Which of 8 crystals that contain nitrogen has a maximum atomic spin moment of 1.204 μB, within 0.060 μB? This is found by calculations with PBEsol in FLEUR MaX-R8.1, one candidate at a time. For the structures, an earlier relaxation with r2SCAN was used. Values of density of states near the Fermi level from earlier calculations are available for all candidates. They are shown here.

| candidate | DOS within 0.2 eV of the Fermi level (states/eV per atom) |
|---|---|
| Hf2Ru3N5 (I4/mmm) | 0.62 |
| HfNbV2N4 (P4/mmm) | 0.73 |
| MgVN2 (P3m1) | 0.42 |
| Hf3V2N5 (Immm) | 0.54 |
| TiTaCN (P-6m2) | 0.68 |
| TiN (WC type) | 0.74 |
| Hf4CrN5 (I4/m) | 0.42 |
| Ti4CrN5 (I4/m) | 0.53 |

For crystals that contain nitrogen, earlier results indicate that a higher density of states near the Fermi level mostly goes with a smaller maximum atomic spin moment. The candidates are chosen with this in mind.

The search begins with Ti4CrN5. It gives 1.952 μB.

The result is too high. A higher density of states near the Fermi level is therefore sought. TiTaCN is chosen (0.68 states/eV per atom), and it gives 0.375 μB.

By a linear estimate, a density of states near the Fermi level of about 0.60 states/eV per atom is needed. The closest remaining candidate is Hf2Ru3N5 (0.62 states/eV per atom). The result is 0.896 μB.

The result is too low. A lower density of states near the Fermi level is therefore sought. Hf3V2N5 is chosen (0.54 states/eV per atom), and it gives 1.242 μB.

This crystal meets the requirement. The search is finished after four runs.